## Dependence of the density of NbWCN (Pmm2) on biaxial strain in the (010) plane

We searched for the biaxial strain in the (010) plane at which the density of NbWCN (Pmm2) equals 12.46 g/cm³ to within 0.04 g/cm³. All runs used PBEsol as implemented in the unnamed code. The calculations are limited to -4.5, -3, -1.5 and 0 %.

The first run, at −1.5 %, gave 12.20 g/cm³. So far the result is too low. It is known that stretching a crystal usually lowers its density. The search therefore moves to −3 %. There the value is 12.44 g/cm³. This meets the tolerance. In total, the search required two runs.